Determination of the share of P replaced by As that yields a prescribed lattice parameter a in AlP (zinc blende)

Calculations with PBE in GPAW 26.7.0 are used to find the share of P replaced by As for which AlP (zinc blende) attains a lattice parameter a of 5.620 Å, to within 0.010 Å. The settings considered here are restricted to 0, 25, 50, 75 and 100 %.

An initial run is made at 75 % and results in 5.678 Å. The result exceeds the target. A second run, at 100 %, is needed to establish the direction, and it gives 5.736 Å.

A straight line through the last two runs reaches the target at about 50 %. The nearest available setting, 50 %, gives 5.622 Å. This lies within the tolerance, and the search was concluded after three runs.